### Finding the pressure that gives LaScAl2O6 (P4/mmm) a chosen band gap

At which pressure does the band gap of LaScAl2O6 (P4/mmm) reach 2.08 eV, within 0.01 eV? Calculations with PBE in GPAW answer this. Calculations are available only at 0, 5, 10 and 20 GPa.

Starting at 0 GPa, the value is 1.95 eV.

Too low at the end of the range: the first run leaves only one side to search. Running 5 GPa next gives 1.99 eV.

A linear estimate from the last two runs puts the target near 16.2 GPa. The closest available setting is 20 GPa, which gives 2.08 eV.

That lies close enough to the target of 2.08 eV, and the search stops here.